## Screening films with (001) faces by ionisation energy

The question is which of these 12 films with (001) faces has an ionisation energy of 7.4 eV, within 0.1 eV. The ionisation energy is calculated with r2SCAN+D3(BJ) in the unnamed plane-wave code, one candidate at a time. Here is the band gap of each candidate, taken from earlier calculations:

```
candidate      crystal structure    film  band gap (eV)
SnO2(001)                 rutile   9.7 Å            1.3
Sr5TeSe4(001)               I4/m   6.3 Å            2.8
Ag2SeO4(001)                Fddd  12.5 Å            1.1
SiO2(001)                 rutile   4.0 Å            2.9
HfO2(001)                 P2_1/c  13.1 Å            4.3
Na2Be2O3(001)             P2_1/c  12.3 Å            3.7
Ag2CO3(001)               P2_1/m   4.9 Å            1.8
Li9Bi2Sb(001)               Immm   7.0 Å            0.8
BaTiS4(001)                 C2/c  11.1 Å            1.5
ScN(001)               rock salt   4.5 Å            0.9
LaSbO4(001)                 Pbcn   7.7 Å            2.8
CO2(001)                P4_12_12   8.5 Å            6.3
```

In earlier results for films with (001) faces, the band gap and the ionisation energy mostly rise together. A larger band gap therefore points to a higher ionisation energy, and that guides the choice.

Starting with Li9Bi2Sb(001), the calculated ionisation energy is 4.2 eV. The last result lies below the target. Going to a larger band gap, the choice is HfO2(001) with 4.3 eV, giving 7.4 eV. That is within the tolerance, so this crystal is the one being looked for.